We ask at which share of S replaced by Se the maximum zone-centre vibration frequency of LaS (rock salt) reaches 234 cm⁻¹, within 3 cm⁻¹, and answer with PET-OMAD-S calculations in UPET 0.3.1. Runs are available at 0, 25, 50, 75 and 100 % and at no other setting, so the answer must be one of these.

We begin at 25 %, which gives 224 cm⁻¹. Too low. With only one run we lack a direction, so we calculate at 75 % and find 199 cm⁻¹. A straight line through the last two runs reaches the target at about 5 %. The nearest available setting is 0 %, which gives 240 cm⁻¹. The search ends without a match. Between the neighbouring settings 0 % and 25 % the result crosses 234 cm⁻¹, yet both miss the tolerance. 0 % gives the nearest value, 240 cm⁻¹, and the crossing lies at about 9 % by linear interpolation.